The question here is at which pressure the density of states near the Fermi level of InBSb2 (P3m1) reaches 0.279 states/eV per atom, within 0.006 states/eV per atom, and we answer it with PBEsol calculations in Quantum ESPRESSO. Runs are only possible at the following settings: 0, 1.5, 3, 4.5 and 6 GPa.

Starting from 1.5 GPa, the result is 0.262 states/eV per atom. Since the value is too low and one point alone gives no direction, we try 3 GPa next, which yields 0.276 states/eV per atom. This meets the tolerance, and the search is finished.